Using r2SCAN+D3(BJ) in VASP 6.6.1, I looked for the biaxial strain in the (0001) plane at which the minimum direct gap of Mg2SiGeO6 (R3) equals 6.19 eV to within 0.03 eV. The geometries were relaxed beforehand, using PBEsol. I could only run the calculations at -3.6, -2.4, -1.2 and 0 %, so the answer has to come from those settings.

I started at 0 % and got 5.61 eV. Because I had started at an extreme setting and fallen short, there was only one direction left to go. I moved to −2.4 % and obtained 6.02 eV. Drawing a straight line through the last two results, I expect the target near −3.4 %. I ran the closest available setting, −3.6 %, and got 6.19 eV. Since this is within the tolerance, there was no need for another run.